**HfTi2Pb3O9 (Cmmm): mean nearest-neighbour distance as controlled by pressure**

Target: a mean nearest-neighbour distance of 2.0798 Å ± 0.0009 Å for HfTi2Pb3O9 (Cmmm). The setting varied is pressure, and each run is a PET-MAD-S 1.6 calculation in UPET. The available settings are limited to 0, 2, 4 and 8 GPa.

At 0 GPa, the starting point, the result is 2.0892 Å. The current value is too high, and pressure usually brings the atoms closer together. The search therefore continued with 4 GPa, which produced 2.0802 Å. As this is close enough to the target of 2.0798 Å, no further runs were needed.